Calculations with PET-OMat-S in UPET are used to locate the strain along [0001] under uniaxial stress at which the volume per atom of Co3IrRu3 (P3m1) reaches 12.74 Å³ to within 0.01 Å³. Runs are limited to -3, -2, -1 and 0 %, and no intermediate settings are available.

The first run, at 0 %, gives 12.81 Å³. Physically, stretching a crystal usually gives it more volume. As the value so far is too high, the next run was made with -1 %, which yields 12.74 Å³. The deviation from the target is now within the tolerance. In all, two runs were made.